# The minimum direct gap of crystals that contain oxygen: locating a match

The task: find, among 8 crystals that contain oxygen, a crystal whose minimum direct gap equals 2.0 eV to within 0.1 eV. PBE+D3(BJ) calculations in VASP handle one candidate at a time. We take the crystal structures from an earlier relaxation with PBE. Each candidate comes with a known mean atomic mass, listed below.

\begin{tabular}{lr}
\hline
candidate & mean atomic mass (u) \\
\hline
SrLi8MgB4O12 (P2/m) & 15 \\
SiO2 (Pna2\_1) & 20 \\
SiO2 (P4\_12\_12) & 20 \\
RbLaO2 (R-3m) & 64 \\
RbPH2O4 (P2\_1/c) & 23 \\
Si2GeO6 (C222) & 25 \\
SiGeO4 (Cmmm) & 27 \\
ZnO (rock salt) & 41 \\
\hline
\end{tabular}

Earlier results for crystals that contain oxygen show that those with a higher mean atomic mass mostly have a smaller minimum direct gap. We use this to guide the choice.

A first calculation for SiO2 (P4_12_12) yields 5.5 eV. Too high, so we turn to a higher mean atomic mass and pick ZnO (41 u). The result is 2.0 eV. That matches the target 2.0 eV within the tolerance, and the search stops at this crystal after two runs.